The question is at which biaxial strain in the (0001) plane the volume per atom of TiAl (WC type) comes to 17.207 Å³ to within 0.030 Å³. It is answered by calculations with MEAM in LAMMPS. Calculations can be carried out at the following settings only: 0, +1, +2 and +3 %.

An initial run at 0 % returns 16.766 Å³. The current result is too low. It is known that stretching a crystal usually gives it more volume, so the search moves to +1 %, where the value is 16.981 Å³. Drawing a straight line through the two latest results puts the target near +2.1 %, so the next run is at +2 %. It gives 17.207 Å³. That lies within the tolerance, and no further runs are needed.